## Locating a given ionisation energy among films with (0001) faces

The question addressed was which of 14 films with (0001) faces would have an ionisation energy of 6.05 eV with a tolerance of 0.10 eV. Calculations with PBE0@PBE in GPAW 26.7.0 were performed on one candidate at a time. Structural relaxation had been carried out separately, with PBE, prior to these calculations. For each candidate, the band gap obtained in earlier calculations is listed in the table that follows.

```
candidate	crystal structure	film	band gap (eV)
Ge15P2N18(0001)	–	8 Å, P at the surface	2.8
SiO2(0001)	P3_121	9.2 Å	6.3
In2O3(0001)	R-3c	14.8 Å	3.2
La2O3(0001)	P-3m1	6.2 Å	6.1
Li3Sb(0001)	P6_3/mmc	8.3 Å	2.3
Al2O3(0001)	R-3c	6.6 Å	7.3
Ge15As2N18(0001)	–	8 Å, As at the surface	2.8
YIn3O6(0001)	–	10 Å, Y at the surface	3.9
Si5S2O8(0001)	–	9 Å, S at the surface	4.9
SiGe(0001)	R-3m	19.4 Å, H-capped	2.0
Ge15Sb2N18(0001)	–	8 Å, Sb at the surface	1.9
Si5Se2O8(0001)	–	9 Å, Se at the surface	4.3
ZnSnO3(0001)	R-3	9.5 Å	4.4
Si3N4(0001)	P6_3/m	7.3 Å	4.0
```

In earlier results for films with (0001) faces, crystals whose band gap was larger mostly also had a higher ionisation energy. Candidates were chosen with this in mind.

The search began with Ge15P2N18(0001), which gave an ionisation energy of 6.97 eV. As the value exceeded the target, the next candidate was Ge15Sb2N18(0001), whose band gap was smaller at 1.9 eV. The result was 6.03 eV. This result identified the crystal that had been sought, after two runs.